## Finding the strain along [0001] under uniaxial stress at which AlBN2 (P3m1) reaches a given minimum direct gap

Our task is to locate the strain along [0001] under uniaxial stress that brings the minimum direct gap of AlBN2 (P3m1) to 5.87 eV, within 0.02 eV, by means of mBJ calculations in VASP. It should be mentioned that the crystal structures had been relaxed with PBEsol before these values were calculated. Runs may be carried out at -1.2, 0, +1.2 and +2.4 %, and at no other settings.

The first run, at +2.4 %, gives 5.72 eV. The first run was placed at one end of the range of settings, and its result came out too low. Only settings on one side are left to try, so the search moves to +1.2 %, which gives 5.88 eV. This lies within the tolerance of the target, and the search ends here after two runs. By interpolation between the runs, a value of precisely 5.87 eV would be expected at about +1.27 %.